# Locating a target longitudinal speed of sound within a set of crystals of two elements

To find a crystal among 13 crystals of two elements with a longitudinal speed of sound of 3.428 km/s (within 0.100 km/s), candidates were calculated one after another at the PET-OMAD-S level using UPET.

Earlier calculations provide the volume per atom for every candidate, as summarized below.

| candidate | structure | volume per atom (Å³) |
|---|---|---|
| Ge9Sn | R3m | 23.95 |
| SiSn | P-6m2 | 26.88 |
| Ti3Ga | P6_3/mmc | 15.72 |
| LaSe | rock salt | 27.27 |
| AlAs | Pa-3 | 20.98 |
| RhTe | NiAs type | 19.69 |
| GaBi | wurtzite | 31.64 |
| Si3Ge11 | R3m | 22.08 |
| PtIr | P4/mmm | 14.53 |
| LaCl3 | P6_3/m | 27.31 |
| CuSe2 | Pa-3 | 18.35 |
| WMo6 | C2/m | 15.39 |
| BeS | zinc blende | 14.17 |

In earlier results for crystals of two elements, crystals with a larger volume per atom mostly had a lower longitudinal speed of sound, which guides the selection here.

We began with AlAs, whose longitudinal speed of sound comes out as 5.404 km/s.

The value lies above the target, and the next candidate, LaSe, has a larger volume per atom of 27.27 Å³. It yields 4.085 km/s.

On a linear estimate, the target should be met at a volume per atom near 30.40 Å³. GaBi, with a volume per atom of 31.64 Å³, is the nearest of the remaining crystals and gives 2.899 km/s.

With the result below the target, we turned to LaCl3, whose volume per atom of 27.31 Å³ is smaller, and found 3.396 km/s.

As this value agrees with 3.428 km/s within the tolerance, this is the crystal sought, and the search ends here.